The task is to find, among 13 crystals that contain iridium, one with a volume per atom of 13.728 Å³, to within 0.100 Å³. Each candidate needs its own LDA calculation in VASP 6.6.1. The table below lists the mean atomic mass of every candidate, which is already known.

| candidate | structure | mean atomic mass (u) |
|---|---|---|
| NiIrSi | half-Heusler | 93.00 |
| TaIr2WO8 | Cmm2 | 73.10 |
| In3Ir | P4_2/mnm | 134.17 |
| Mn4CoIr3Si4 | Pm | 80.64 |
| Al2PtIr | Heusler | 110.32 |
| NbAgIrMo | Pmm2 | 122.24 |
| PtIrWMo | Pmmm | 166.77 |
| RhIr | P4/mmm | 147.56 |
| ZrZnIr4 | F-43m | 154.25 |
| TiZnIr2 | Heusler | 124.42 |
| Co3IrSi8 | Cmmm | 49.47 |
| IrW | P4/mmm | 188.03 |
| Al2RhIr | Heusler | 87.27 |

Among crystals that contain iridium, those with a higher mean atomic mass mostly have a larger volume per atom in earlier results, and this guides our choice.

First you compute PtIrWMo and get 14.637 Å³.

To bring the value down, you take ZrZnIr4, with a lower mean atomic mass (154.25 u), and obtain 15.865 Å³.

ZrZnIr4 goes against the rule of thumb and takes the value further from the target. Clearly the mean atomic mass alone does not decide, and you carry on. Since the value exceeds the target, NbAgIrMo comes next, with a lower mean atomic mass of 122.24 u. It gives 15.293 Å³.

The value is too high. Next is NiIrSi, whose mean atomic mass of 93.00 u is lower, and the result is 13.583 Å³.

To raise the value, you take Al2PtIr, with a higher mean atomic mass (110.32 u), and obtain 13.704 Å³.

The value is close enough to 13.728 Å³, so this crystal is the answer.